For SiO2 (rutile), the biaxial strain in the (001) plane required to bring the strain normal to the plane to 1.1 %, within 0.1 %, was established by a series of PBEsol calculations with Quantum ESPRESSO 7.5. The available settings are restricted to -2, -1, +1 and +2 %.

The first calculation, performed at −1 %, yielded 0.5 %. The value obtained so far was too low. Since a crystal that is stretched in a plane usually gets thinner across it, the search moved to −2 %, which gave 1.1 %. Agreement within the tolerance was thereby reached after two runs, and the search was ended.